### Searching crystals that contain silicon for a given volume per atom

The question now is which of 11 crystals that contain silicon has a volume per atom of 12.90 Å³, to within 0.10 Å³. I calculate the volume per atom with PBEsol+D3(BJ) in VASP 6.6.1, one candidate at a time.

Each candidate comes with a known mean atomic mass, given in this table.

<table>
<tr><th>candidate</th><th>structure</th><th>mean atomic mass (u)</th></tr>
<tr><td>SiO</td><td>CsCl type</td><td>22.0</td></tr>
<tr><td>SiC</td><td>wurtzite</td><td>20.0</td></tr>
<tr><td>SrAuSi3</td><td>I4mm</td><td>73.8</td></tr>
<tr><td>Ni2Si</td><td>P6_3/mmc</td><td>48.5</td></tr>
<tr><td>SiO2</td><td>P4_12_12</td><td>20.0</td></tr>
<tr><td>TaSi2</td><td>P6_222</td><td>79.0</td></tr>
<tr><td>MoSi2</td><td>P6_222</td><td>50.7</td></tr>
<tr><td>TiSi2</td><td>Fddd</td><td>34.7</td></tr>
<tr><td>NiSi</td><td>P2_13</td><td>43.4</td></tr>
<tr><td>TaSi2</td><td>P6_422</td><td>79.0</td></tr>
<tr><td>WSi2</td><td>P6_222</td><td>80.0</td></tr>
</table>

Within crystals that contain silicon, earlier results point to a trend: the mean atomic mass and the volume per atom mostly increase together. I choose the next candidate with this in mind.

My first choice is SiC, with a result of 10.17 Å³. The result is too low. The next candidate should have a higher mean atomic mass, so I take Ni2Si, with 48.5 u, and obtain 10.30 Å³. Since the value lies below the target, I choose a crystal with a higher mean atomic mass. This is SrAuSi3 (73.8 u), which gives 18.32 Å³. A straight line through the last two results puts the target at a mean atomic mass of about 56.7 u. Of the crystals left, MoSi2 comes nearest, at 50.7 u, and it gives 12.86 Å³. This is near enough to 12.90 Å³, and I take this crystal as the one sought.